Matching a prescribed density within a set of crystals of three elements

Which of 10 crystals of three elements has a density of 7.07 g/cm³, within 0.40 g/cm³, is settled here by calculating the candidates one after another with PET-OMAD-S in UPET. For all candidates, the known mean atomic mass is given in the following table.

```
candidate          mean atomic mass (u)
CaHg2Bi2 (P-3m1)                 171.84
NbW2Mo (C2/m)                    139.13
SiGeSn2 (P2/m)                    84.53
Ge2SnN4 (Pm)                      45.71
CdPbS2 (R-3m)                     95.93
Sr2CaO3 (P-3m1)                   43.89
Sc3Al2N5 (I4/mmm)                 25.89
Cs4ClF3 (Pm-3m)                   78.01
Zn3In2Pt3 (Pmm2)                 126.38
Ta2SiGe3 (C2)                    101.31
```

Within crystals of three elements, earlier results show that the density is mostly higher where the mean atomic mass is higher. This tendency guides the selection. First, SiGeSn2 is calculated, giving a density of 5.08 g/cm³. To bring the value up, the next candidate is Ta2SiGe3, whose mean atomic mass is higher at 101.31 u. The result is 10.90 g/cm³. According to a linear estimate from the last two results, the target lies at a mean atomic mass of about 90.27 u. Among those left, CdPbS2 is nearest (95.93 u) and gives 7.07 g/cm³. This crystal is therefore the one that was sought.